# Selecting a crystal by maximum zone-centre phonon frequency without LO shift among crystals that contain tellurium

Among 15 crystals that contain tellurium, a crystal with a maximum zone-centre phonon frequency without LO shift of 294.75 cm⁻¹, within 10.00 cm⁻¹, is sought. Each maximum zone-centre phonon frequency without LO shift comes from a PBE+D3(BJ) calculation in VASP, done one candidate after another. For the candidates, earlier calculations provide the volume per atom listed here.

```
candidate    structure  volume per atom (Å³)
NbTeSe           P-6m2                 23.15
InSbTeSe2          R3m                 27.35
Mo2Te3Se          P3m1                 22.96
Bi2Te2S           R-3m                 30.61
ZrSiTe          P4/nmm                 20.73
SnSb2Te2Se2        R3m                 28.85
W3MoTe2S6           Pm                 19.28
NbTeSe          P6_3mc                 23.49
LaAlTe3           P3m1                 34.74
CdPbTe2            R3m                 37.58
ZnPbTeSe          Pmm2                 29.14
Ga2TeSe            R3m                 27.16
ReTeS            P-3m1                 19.95
Sb2TeSe2           R3m                 27.88
WMoTeS3           P3m1                 18.85
```

Guiding the choice here is a trend from earlier results for crystals that contain tellurium, in which a larger volume per atom mostly comes with a lower maximum zone-centre phonon frequency without LO shift. Starting with CdPbTe2, the maximum zone-centre phonon frequency without LO shift comes out as 170.43 cm⁻¹. Since the result is too low, Bi2Te2S is chosen for its smaller volume per atom (30.61 Å³). It gives 192.18 cm⁻¹. NbTeSe (P6_3mc) follows, as its volume per atom of 23.49 Å³ is smaller and the last result was too low. The result is 282.39 cm⁻¹. Drawing a straight line through the last two results points to a volume per atom of about 22.51 Å³. Mo2Te3Se, with 22.96 Å³, is nearest among those left and gives 314.59 cm⁻¹. NbTeSe (P-6m2) follows, as its volume per atom of 23.15 Å³ is larger and the last result was too high. The result is 290.55 cm⁻¹. That value lies within the tolerance, and the search among crystals ends here after five runs.